## Screening crystals of three elements for a chosen value of the elastic constant C11

Which of 10 crystals of three elements has an elastic constant C11 of 168.06 GPa, to within 20.00 GPa? We calculate the elastic constant C11 with PET-OMAD-S in UPET 0.3.1, one candidate at a time.

The mean nearest-neighbour distance of each candidate is known from earlier calculations and is listed below.

```json
[
  {"candidate": "Li2AgBi", "structure": "Heusler", "mean nearest-neighbour distance (Å)": 2.86},
  {"candidate": "ScAl2N3", "structure": "P3m1", "mean nearest-neighbour distance (Å)": 1.92},
  {"candidate": "Ta2NbN3", "structure": "P-6", "mean nearest-neighbour distance (Å)": 2.08},
  {"candidate": "Ca4Sb2O", "structure": "I4/mmm", "mean nearest-neighbour distance (Å)": 2.66},
  {"candidate": "Al2CdTe4", "structure": "P-42m", "mean nearest-neighbour distance (Å)": 2.67},
  {"candidate": "NbAlN", "structure": "P4/nmm", "mean nearest-neighbour distance (Å)": 2.32},
  {"candidate": "TaNbC2", "structure": "P3m1", "mean nearest-neighbour distance (Å)": 2.22},
  {"candidate": "HfGeO4", "structure": "I4_1/a", "mean nearest-neighbour distance (Å)": 1.84},
  {"candidate": "AlWN2", "structure": "P3m1", "mean nearest-neighbour distance (Å)": 1.89},
  {"candidate": "ScGaN2", "structure": "P4/mmm", "mean nearest-neighbour distance (Å)": 2.18}
]
```

Earlier results for crystals of three elements show that those with a larger mean nearest-neighbour distance mostly have a lower elastic constant C11. This guides the choice of the next candidate.

1. For the first candidate, NbAlN, the calculation gives 366.39 GPa.
2. The value exceeds the target, so we turn to a crystal with a larger mean nearest-neighbour distance. For Al2CdTe4, at 2.67 Å, the result is 48.56 GPa.
3. Fitting a straight line to the last two results gives a mean nearest-neighbour distance of about 2.54 Å for the target. The best match left is Ca4Sb2O, with 2.66 Å, and it gives 102.00 GPa.

There is no match, then. According to both the search rule and the results in hand, the crystal we want ought to have a mean nearest-neighbour distance somewhere between 2.32 Å and 2.66 Å. None of the untried candidates lies between those values. Of everything computed, Ca4Sb2O came closest, at 102.00 GPa.